## Search for a target minimum direct gap among crystals of space group R-3c that contain oxygen

Calculations with HSE06 in VASP 6.6.1 are used to identify, among 10 crystals of space group R-3c that contain oxygen, a crystal with a minimum direct gap of 3.701 eV, within 0.080 eV. Candidates are taken one at a time. These calculations used structures relaxed in advance with PBE. The following table gives the known mean atomic mass of every candidate.

| candidate | mean atomic mass (u) |
|---|---|
| LaCrO3 | 47.78 |
| YGaO3 | 41.33 |
| Sc2O3 | 27.58 |
| CoCO3 | 23.79 |
| GaBiO3 | 65.34 |
| AlBiO3 | 56.79 |
| Cs6Cl4O | 86.84 |
| YFeO3 | 38.55 |
| AlInO3 | 37.96 |
| LaAlO3 | 42.78 |

Among crystals of space group R-3c that contain oxygen, earlier calculations indicate that those with a higher mean atomic mass generally have a smaller minimum direct gap, and the selection was made on this basis.

The first candidate is YGaO3, with a calculated minimum direct gap of 5.412 eV. The result lies above the target, so AlBiO3, whose mean atomic mass is higher at 56.79 u, is calculated next. It yields 3.666 eV. This crystal is therefore the one sought.